The question is which biaxial strain in the (001) plane brings the density of Rb2PdF6 (Fm-3m) to 4.24 g/cm³, within 0.01 g/cm³. Runs with rev-vdW-DF2 in CP2K 2026.2 are used to find it. The search is restricted to -3, -2, -1 and 0 %, since runs are possible at these settings alone.

The initial setting is -1 %. It gives 4.15 g/cm³.

The last result was too low. The correction follows from the fact that stretching a crystal usually lowers its density. The next run was made at -3 %. This gave 4.26 g/cm³.

The runs at -3 % and -1 % enclose the target. The intermediate setting -2 % gives 4.21 g/cm³.

The settings -3 % and -2 % are adjacent in the available range. The target, 4.24 g/cm³, falls between their results. Neither result is within the tolerance, so no setting meets the target. The nearest result comes from -3 % and is 4.26 g/cm³. Linear interpolation between the two places the target at about -2.6 %.